The question addressed here is which share of S replaced by Se yields a longitudinal speed of sound of 3.37 km/s for PbS (rock salt), within 0.02 km/s. It is answered by PBE calculations in VASP. Runs are possible at 0, 25, 50, 75 and 100 % only, and no other settings were considered.

At 75 %, a value of 3.29 km/s is obtained. As the value is too low and one run gives no indication of the direction to take, the calculation is repeated at 25 %, yielding 3.46 km/s.

The last two runs define a straight line that meets the target near 51 %. The closest setting that can be used is 50 %, which gives 3.37 km/s. Since the deviation from 3.37 km/s is within the tolerance, this setting was accepted and the search was terminated after three runs.